## Biaxial strain in the (001) plane required for a target volume per atom in ScGeSe2I (I-4m2)

At which biaxial strain in the (001) plane does the volume per atom of ScGeSe2I (I-4m2) reach 27.91 Å³, within 0.04 Å³? Calculations with LDA in CP2K answer this. Runs are available only at -2.4, -1.6, -0.8 and 0 %.

The first run, at −0.8 %, gives 28.51 Å³.

It is known that stretching a crystal usually gives it more volume. The value so far being too high, −2.4 % was chosen next and gave 27.91 Å³.

This is within the tolerance. The search ends after two runs.